### Screening crystals that contain silicon for a target width of the top valence band

We search 10 crystals that contain silicon for one with a width of the top valence band of 2.72 eV (to within 0.10 eV), calculating candidates one by one with PBEsol in the unnamed plane-wave code. Earlier calculations give the shortest interatomic distance of each candidate, listed below.

```
candidate     structure  shortest distance (Å)
Mg2Si             Fm-3m                  2.739
CdSiP2     chalcopyrite                  2.255
SiC               Pm-3n                  1.885
Bi2SiO5          Cmc2_1                  1.616
SiC            wurtzite                  1.883
SiGe           wurtzite                  2.393
SiC         zinc blende                  1.887
SiSe2              Ibam                  2.289
SiO2             P6_322                  1.609
SiO2             P3_121                  1.620
```

For crystals that contain silicon, earlier results suggest that the width of the top valence band is mostly larger where the shortest interatomic distance is larger, and the search follows this trend. The first candidate is SiSe2, with a width of the top valence band of 0.77 eV. Since the value falls short, we try Mg2Si, whose shortest interatomic distance is larger at 2.739 Å. It gives 2.71 eV. This crystal fits the search, and no further candidates need to be checked.